**Adjusting share of Cl replaced by Br to reach a given transverse speed of sound in NaCl (rock salt)**

Goal: a transverse speed of sound of 2.05 km/s for NaCl (rock salt), within 0.03 km/s, set by share of Cl replaced by Br. All runs are PBEsol calculations in Quantum ESPRESSO 7.5. Runs are possible only at 0, 25, 50, 75 and 100 %.

A first calculation at 0 % yields 2.63 km/s.

The first run already used a setting at the end of the range, and its value came out too high. That leaves only the settings on one side of it, so the next run uses 25 %. It gives 2.39 km/s.

A linear estimate from the last two runs puts the target at about 60 %. The run at 50 %, the closest setting, gives 2.20 km/s.

The last two runs, joined by a straight line, meet the target at roughly 70 %. The next run is at 75 %: 2.05 km/s.

This is close enough to 2.05 km/s. The search is complete.